## Determination of the strain along [010] under uniaxial stress at which MgH2SeO5 (C2/c) attains a target volume per atom

We searched for the strain along [010] under uniaxial stress that brought the volume per atom of MgH2SeO5 (C2/c) to 11.18 Å³, within 0.01 Å³, using PET-OMat-S calculations performed with UPET 0.3.1. The grid of settings comprised -3, -1.5, 0, +1.5 and +3 % only.

The search began at +3 %, where the value was 11.40 Å³. The value obtained so far was too high. Since stretching a crystal usually gives it more volume, the next run used 0 %, which gave 11.28 Å³. The straight line through the previous two runs crossed the target at about -2.5 %. At -3 %, the setting nearest to this, the value was 11.15 Å³. The target lay between the results at -3 % and 0 %, so the next run was made at -1.5 %, between them. It gave 11.22 Å³. Between -3 % and -1.5 %, two adjacent settings, the results enclosed the target of 11.18 Å³, but neither came within the tolerance. The closer of the two was -3 %, which gave 11.15 Å³. By linear interpolation, the target would be reached at about -2.4 %.